Which of 8 crystals of space group Fm-3m has a mean nearest-neighbour distance of 2.032 Å, within 0.050 Å? To answer this, the mean nearest-neighbour distance is computed for each candidate in turn, with LAK in VASP. The candidates and their known mean atomic mass are listed below.

```
candidate   mean atomic mass (u)
Rb2NiF6                     38.2
Cs3Bi                      151.9
Cs2AgSbBr6                  97.5
AlMo3                       78.7
Cs2AgSbCl6                  70.8
RbK2BiCl6                   58.5
Ba2NaReO6                   58.0
Cs2AgSbI6                  125.7
```

The choice was guided by a trend found in earlier results for crystals of space group Fm-3m: where the mean atomic mass is higher, the mean nearest-neighbour distance is mostly larger as well. Starting with Cs2AgSbBr6, the calculated value is 3.066 Å. This result is too high, so a crystal with a lower mean atomic mass is taken next: Rb2NiF6, with 38.2 u. It gives 2.059 Å. As the result lies within the tolerance, the search ended with this crystal.